The target was a lattice parameter a of 7.1275 Å for GaInS2 (I4/mcm), with a tolerance of 0.0300 Å, and the setting to find was the share of In replaced by Ag. All runs used PBEsol in VASP. Runs were possible at 0, 25, 50, 75 and 100 % and at no other settings.

At 50 %, the first result was 7.5658 Å. Too high, and one point was not enough to know the direction. A second run at 0 % gave 7.7639 Å. The last step had gone the wrong way, so the next run was at 100 %, on the other side. It gave 7.1306 Å. Since that was close enough to 7.1275 Å, no further runs were needed.